Mean nearest-neighbour distance of Zn3TeSeS (Imm2) as a function of strain along [010] under uniaxial stress

The aim is to find the strain along [010] under uniaxial stress at which the mean nearest-neighbour distance of Zn3TeSeS (Imm2) reaches 2.4335 Å, within 0.0010 Å. This is determined from PET-MAD-S 1.6 calculations in UPET 0.3.1. The available settings are limited to -3, -1.5, 0, +1.5 and +3 %.

The first run, at −1.5 %, gives 2.4400 Å. So far the result is too high. It is known that stretching a crystal usually moves its atoms apart. This points to −3 % as the next setting, and it gives 2.4335 Å. The value falls inside the tolerance, which ends the search.